The aim was to identify the strain along [100] under uniaxial stress at which Sr6SnPbO2 (P4/mmm) has a transverse strain of -0.23 %, within 0.04 %. To this end, MACE-MPA-0+D3(BJ) calculations were carried out with MACE. The search is limited to the values -2, -1, +1 and +2 %, at which calculations can be performed.

A first run at -2 % gave 0.47 %.

The value obtained so far was too high. Since a crystal that is stretched in one direction usually shrinks across it, the search moved to -1 %, which gave 0.23 %.

A straight line through the last two runs reaches the target at about +0.9 %. The nearest available setting, +1 %, gave -0.22 %.

The deviation from the target of -0.23 % is smaller than the tolerance, and the search was stopped at this point.